Problem: find the strain along [110] under uniaxial stress for which the calculated minimum direct gap of SiO2 (rutile) lies within 0.01 eV of 6.20 eV. Method: mBJ, in VASP. The structures were not relaxed with the same method: that step was done earlier with PBE. Only the following settings are available for runs: -1.2, 0, +1.2 and +2.4 %.

A first calculation at 0 % yields 6.29 eV.
The first value lies above the target. To learn which way to move, we add a run at +1.2 %, giving 6.20 eV.
Since this is within the tolerance, the search is finished after two runs.